Using PET-OMAD-S+D3(BJ) in UPET 0.3.1, we searched for the strain along [1-100] under uniaxial stress at which the volume per atom of Li2TaNbO6 (R3) equalled 10.31 Å³ within 0.01 Å³. Only 0, +1.5, +3 and +4.5 % were open to calculation, so the answer had to be chosen from among these values.

A first run was made at 0 %. It gave 10.23 Å³. The result so far was too low. Since stretching a crystal usually gives it more volume, the next run used +3 %, which gave 10.40 Å³. Treating the last two results as lying on a straight line gave an estimate of about +1.4 %, so the next run was made at +1.5 %, yielding 10.32 Å³. This was within the tolerance of the target, and the search ended after three runs.